## Target effective hole mass: a search through crystals of space group C2/m

This search covers 12 crystals of space group C2/m. It looks for an effective hole mass of 2.24 mₑ, within 0.08 mₑ. Each run is a PBEsol calculation in VASP for a single candidate. For each candidate, the minimum direct gap was calculated earlier. The table below collects these values.

| candidate | minimum direct gap (eV) |
|---|---|
| NaN3 | 4.3 |
| SiGeSn2O8 | 1.4 |
| Al4SnO8 | 3.6 |
| Li2LaAlO4 | 3.1 |
| Y5ScTa2O14 | 3.4 |
| Sr2TaBiO6 | 2.5 |
| BaYbMg4Bi4 | 0.3 |
| Hf2N2O | 2.2 |
| SiSn3O8 | 1.3 |
| Zr3HfO8 | 3.6 |
| KTlO | 1.7 |
| TiSiO4 | 2.7 |

The choice of candidates relies on earlier results for crystals of space group C2/m. There, the effective hole mass mostly rises with the minimum direct gap. Those with a larger minimum direct gap mostly have a larger effective hole mass.

The first calculation is for Li2LaAlO4. The result is 1.32 mₑ.

Since the value is too low, NaN3 follows. Its minimum direct gap of 4.3 eV is larger. The calculation gives 2.29 mₑ.

This crystal is the one sought. The search ends after two runs.